Among 8 crystals that contain silicon, the one with a Debye temperature of 328.2 K, within 10.0 K, is sought. Candidates are calculated one after another with LDA, using CP2K.

The following table gives the known mean atomic mass of every candidate.

```json
[
  {"candidate": "Si3N4", "structure": "Fd-3m", "mean atomic mass (u)": 20.04},
  {"candidate": "Si3Sn", "structure": "P3m1", "mean atomic mass (u)": 50.74},
  {"candidate": "SiSnC2", "structure": "P3m1", "mean atomic mass (u)": 42.70},
  {"candidate": "Si5Pb", "structure": "P3m1", "mean atomic mass (u)": 57.94},
  {"candidate": "SiSe2", "structure": "P3_221", "mean atomic mass (u)": 62.01},
  {"candidate": "Si4GeSnC2", "structure": "I-4", "mean atomic mass (u)": 40.96},
  {"candidate": "ZnAlGaSiAs4", "structure": "I-4", "mean atomic mass (u)": 61.23},
  {"candidate": "SnSiO4", "structure": "F-43m", "mean atomic mass (u)": 35.13}
]
```

Among crystals that contain silicon, earlier calculations indicate that those with a higher mean atomic mass generally have a lower Debye temperature, and the selection was made on this basis.

1. The first candidate is Si3Sn, with a calculated Debye temperature of 420.6 K.
2. The value exceeds the target. The next candidate therefore has a higher mean atomic mass: Si5Pb, at 57.94 u, which gives 381.6 K.
3. By a straight line through the last two points, the target corresponds to a mean atomic mass of about 67.80 u. SiSe2, with 62.01 u, is the closest of the remaining crystals and gives 193.2 K.
4. From the last two results, a linear estimate gives a mean atomic mass of roughly 59.09 u. The nearest remaining candidate, ZnAlGaSiAs4, has 61.23 u and gives 369.2 K.

Within the set of candidates, the search produced no match. According to the results and the rule governing the search, a mean atomic mass between 61.23 u and 62.01 u would be required. No untried candidate has a value in this interval. The result closest to it was 369.2 K, for ZnAlGaSiAs4.